My aim was to find the biaxial strain in its plane for which the mean nearest-neighbour distance of GaS (single layer) comes to 2.393 Å with an accuracy of 0.003 Å. I did this with PBE in VASP. My calculations are limited to the settings 0, +1.5, +3 and +4.5 %.

I began with a run at 0 %, which gave 2.358 Å. Because stretching a crystal usually moves its atoms apart, and my value was too low, I tried +3 % next and obtained 2.391 Å. Because this result is within the tolerance of the target, I did not need any further runs.